Among 14 crystals of space group P-3m1, I am looking for one with a maximum zone-centre phonon frequency without LO shift of 84.66 cm⁻¹, within 20.00 cm⁻¹. I calculate the maximum zone-centre phonon frequency without LO shift one candidate at a time with MACE-MPA-0 in MACE. The table below gives the mean nearest-neighbour distance of each candidate, as known from earlier calculations.

\begin{tabular}{lr}
\hline
candidate & mean nearest-neighbour distance (Å) \\
\hline
MgCu2SiSe4 & 2.35 \\
Ga4In2Au3 & 2.70 \\
KAg3O2 & 2.33 \\
Mg2HgO3 & 2.19 \\
Ba2Sr7 & 4.16 \\
CdCu2SnO4 & 1.93 \\
MgCu2SiO4 & 1.86 \\
Hf3Nb2MoN6 & 2.23 \\
FeMoP2 & 2.30 \\
HfMo2N3 & 2.22 \\
Al2Ni & 2.46 \\
Cd4Hg2Se3S3 & 2.81 \\
Y2SO2 & 2.40 \\
MgCu2SiS4 & 2.21 \\
\hline
\end{tabular}

Among crystals of space group P-3m1, earlier results show that a larger mean nearest-neighbour distance mostly goes with a lower maximum zone-centre phonon frequency without LO shift. I let this guide which candidate to try. First I calculated MgCu2SiO4, and the maximum zone-centre phonon frequency without LO shift is 732.26 cm⁻¹. Above target, so the next candidate is Ba2Sr7, with a larger mean nearest-neighbour distance of 4.16 Å. It gives 96.43 cm⁻¹. With this result, I have found the crystal I was looking for, after two runs.